A screen of crystals with the zinc-blende structure for a chosen transverse speed of sound

This search covered 11 crystals with the zinc-blende structure and sought a transverse speed of sound of 2.64 km/s, within 0.09 km/s. Each candidate was calculated individually with PET-OMAD-S using UPET 0.3.1.

For each candidate, the volume per atom had been obtained in earlier calculations. These values are shown below.

```
candidate  volume per atom (Å³)
TiN                      11.766
InAs                     28.272
LiI                      31.657
BSb                      17.813
InN                      15.538
BP                       11.534
InP                      25.416
InSb                     34.598
AlP                      20.466
GeSn                     28.514
AlSb                     29.152
```

Previous results on crystals with the zinc-blende structure showed the volume per atom and the transverse speed of sound mostly moving in opposite directions, those with a larger volume per atom having a lower transverse speed of sound. This guided the search.

The first candidate was InAs, with a calculated transverse speed of sound of 2.17 km/s. Since the value fell short of the target, the next candidate was chosen with a smaller volume per atom. The calculation for AlP (20.466 Å³) yielded 4.27 km/s. A linear estimate based on the last two results gave a volume per atom of about 26.525 Å³. The candidate InP, with 25.416 Å³, was closest and resulted in 2.58 km/s. The result met the target of 2.64 km/s within the tolerance, and this crystal was taken as the one sought.